Finding the biaxial strain in the (0001) plane that gives SiC (P6_3mc) a target mean nearest-neighbour distance

Question: at which biaxial strain in the (0001) plane does the mean nearest-neighbour distance of SiC (P6_3mc) reach 1.9032 Å, within 0.0006 Å? Calculations with PBE in VASP 6.6.1 answer it. The only available settings are 0, +0.8, +1.6 and +2.4 %.

At +1.6 %, the first run gives 1.9047 Å.

Because stretching a crystal usually moves its atoms apart, a value that is too high points to +0.8 % as the next setting. It gives 1.9029 Å.

The target, 1.9032 Å, is reached within tolerance, so the search ends here after two runs.

An interpolation between runs gives about +0.933 % for exactly 1.9032 Å.